Here's a search through 11 crystals of space group P2_1/m for a band gap of 1.602 eV (tolerance 0.200 eV). Each band gap is an MS2 calculation in VASP 6.6.1, done one candidate at a time. Before these calculations, the structures had been relaxed with PBEsol, which is another method.

Known mean atomic mass for all candidates:

```
candidate  mean atomic mass (u)
NiPtGe2                   99.76
ZrHfO4                    55.62
Ge2SiN4                   32.77
GeSnO4                    42.56
Si2GeN4                   26.40
CsKPbO3                   71.20
AgBi2S3Br                100.27
Ni2SiGe                   54.53
PtIrSiGe                 122.00
Pt2SiGe                  122.72
Ge2SnN4                   45.71
```

Among crystals of space group P2_1/m, the earlier data show mean atomic mass and band gap mostly moving in opposite directions: a higher mean atomic mass usually means a smaller band gap. The choice of candidates follows that. The first candidate is Pt2SiGe, and its band gap comes out at 0.000 eV. Since the result is below the target, I picked a crystal with a lower mean atomic mass, NiPtGe2 with 99.76 u, and got 0.000 eV. Too low means going to a lower mean atomic mass. For CsKPbO3 (mean atomic mass 71.20 u) the result is 1.780 eV. It's within the tolerance, so this is the one. Total: three runs.